At which biaxial strain in the (010) plane does the volume per atom of AlGa2InP4 (Pm) reach 22.027 Å³, within 0.020 Å³? Calculations with PBEsol in SIESTA answer this. Settings other than 0, +0.5, +1 and +1.5 % are not available.

The search begins at 0 %, giving 21.725 Å³. The value so far is too low. Since stretching a crystal usually gives it more volume, the next setting is +1 %, which gives 22.032 Å³. The target 22.027 Å³ is met within the tolerance, which ends the search after two runs. Interpolation between the runs puts exactly 22.027 Å³ at about +0.984 %.